At which biaxial strain in the (0001) plane does MnZnO2 (P3m1) have a mean nearest-neighbour distance of 1.996 Å? Tolerance 0.001 Å. Runs use rigid-ion Morse in LAMMPS. Settings are limited to -3, -1.5, 0, +1.5 and +3 %. Other values cannot be run.

First run at 0 %: 1.990 Å.

+3 % is next, because stretching a crystal usually moves its atoms apart and the value so far is too low. It gives 2.002 Å.

A line through the last two points hits the target near +1.5 %. Closest option is +1.5 %. Got 1.996 Å.

That is within the tolerance. We stop here.